The aim is to find, by calculation with PBEsol in Quantum ESPRESSO 7.5, the shear strain between [110] and [001] for which the minimum direct gap of AlAs (zinc blende) equals 1.82 eV within 0.02 eV. Calculations are available at 0, +2.25, +4.5 and +6.75 % and at no other settings.

At 0 %, the starting point, the result is 1.87 eV. Too high a value from the first run, made at the end of the available range, leaves only one direction open. The next run therefore uses +2.25 % and gives 1.76 eV. The neighbouring settings 0 % and +2.25 % bracket the target of 1.82 eV, yet neither result lies within the tolerance. The closer of the two is 0 %, with 1.87 eV. A straight line between the two results reaches the target at about +1.0 %.